Finding the strain along [11-20] under uniaxial stress that gives Sb2TeSe2 (R-3m) its target uniaxial stress

We want the strain along [11-20] under uniaxial stress at which the uniaxial stress of Sb2TeSe2 (R-3m) comes to 1.13 GPa, give or take 0.10 GPa. Calculations with LDA in VASP 6.6.1 should tell us. For this study, runs are limited to -2, -1, +1 and +2 %, with nothing in between.

At +1 %, the first result is 0.60 GPa. So far the result is too low. We know that more stretching needs more tensile stress, so that points to +2 % as the next setting. It gives 1.17 GPa.

The search ends here, since this is within the tolerance. Total: two runs. Interpolated between runs, the setting for exactly 1.13 GPa comes to about +1.93 %.